We look for the number of layers at which LuYCl6 (C2) has a minimum direct gap of 4.86 eV. A deviation of up to 0.02 eV is accepted. Each run is a PBE+D3(BJ) calculation with VASP 6.6.1. The list of possible settings is fixed: 1, 2, 3 and 4 layers. Runs at other settings are not possible.

At 4 layers, the first calculation gives 4.81 eV. The opening run used one end of the settings. Its value is below what we want. Only the settings on one side can help now. With 2 layers, the result is 4.94 eV. The results at 2 layers and 4 layers bracket the target. We try 3 layers, which lies in between. The result is 4.86 eV. That is within the tolerance of the target. The search ends here.